The thickness of a film with (001) faces required for a given electron affinity of TiO2 (I4_1/amd)

The question considered here is at which thickness of a film with (001) faces the electron affinity of TiO2 (I4_1/amd) reaches 5.22 eV, to within 0.01 eV. It is answered by calculations with LDA in CP2K 2026.2. These calculations start from structures that had been relaxed with PBE. Calculations can be performed only at the following settings: 4.9, 9.7, 14.6 and 19.4 Å.

The first run, at 19.4 Å, gives 5.24 eV. The search began at a setting at the edge of the range, where the value proved too high. This leaves settings on a single side, of which 9.7 Å comes next. Its result is 5.18 eV. The runs at 9.7 Å and 19.4 Å enclose the target. At 14.6 Å, lying between these settings, the value is 5.22 eV. This result agrees with the target of 5.22 eV within the tolerance, and the search ends after three runs.

All runs discussed in this entry are summarised in the table below, in chronological order.

```
thickness (Å)  electron affinity (eV)
19.4                             5.24
9.7                              5.18
14.6                             5.22
```